Calculations with PBEsol in GPAW were used to find the biaxial strain in the (001) plane that brought the Drude plasma energy of TiAl (P4/mmm) to 5.16 eV, within 0.04 eV. Only the settings -3, -1.5, 0, +1.5 and +3 % were available for runs.

First run at +3 %: 4.76 eV. The first run had used a setting at one end of the range, and its result was too low. Only settings on one side were left, so 0 % came next. It gave 4.91 eV. The change went toward the target but did not reach it. A run further on, at -3 %, gave 5.27 eV. The last two results, joined by a straight line, put the target near -2.1 %. The next run was at -1.5 %, the closest available, and gave 5.07 eV. Between the neighbouring settings -3 % and -1.5 % the result crossed the target, 5.16 eV, but neither run landed within the tolerance. Best result: -1.5 %, giving 5.07 eV. A straight-line estimate placed the target near -2.2 %.